The task is to find the biaxial strain in the (111) plane at which ZnSe (zinc blende) has a bulk modulus of 69.5 GPa, within 0.8 GPa, using PBEsol in Quantum ESPRESSO. The choice is limited to -2, -1, 0, +1 and +2 %, since runs are possible only there.

The first run, at 0 %, gives 65.9 GPa. The value is too low. With one run the direction is unknown, so a second is made at +2 %, giving 57.7 GPa. Through the last two results, a straight line meets the target at about −0.9 %, so the next run is at −1 %. It gives 70.0 GPa. The result is within the tolerance, and no further run is needed.

The complete set of runs, in chronological order, is given in the table.

| strain (%) | bulk modulus (GPa) |
|---|---|
| 0 | 65.9 |
| 2 | 57.7 |
| −1 | 70.0 |